Locating a target value of mean nearest-neighbour distance among crystals of three elements

This section describes a search among 11 crystals of three elements for a mean nearest-neighbour distance of 2.51 Å (tolerance 0.03 Å). Candidates were calculated sequentially with rSCAN in VASP 6.6.1. The mean atomic mass of each candidate is already known and is listed below.

| candidate | mean atomic mass (u) |
|---|---|
| TaWSb2 (P-6m2) | 152 |
| Co7NiSi8 (R3) | 43 |
| LaLuN2 (P4/mmm) | 85 |
| In2NiAg (P3m1) | 99 |
| Ti3AlC (Pm-3m) | 37 |
| Tl3AsSe3 (R3m) | 132 |
| KTcO4 (I4_1/a) | 33 |
| Na2PdC2 (P-3m1) | 35 |
| Si7Ge3Sn2 (P3m1) | 54 |
| LiTlCl3 (Fm-3m) | 64 |
| Si2SnO6 (C2) | 30 |

Earlier results for crystals of three elements show that those with a higher mean atomic mass mostly have a larger mean nearest-neighbour distance, and this trend was used to guide the choice of candidates.

1. For In2NiAg, taken first, the result is 2.69 Å.
2. Since the result is too high, a candidate with a lower mean atomic mass was selected, namely LaLuN2 (85 u), which gives 2.52 Å.

This is the crystal sought, identified after two runs.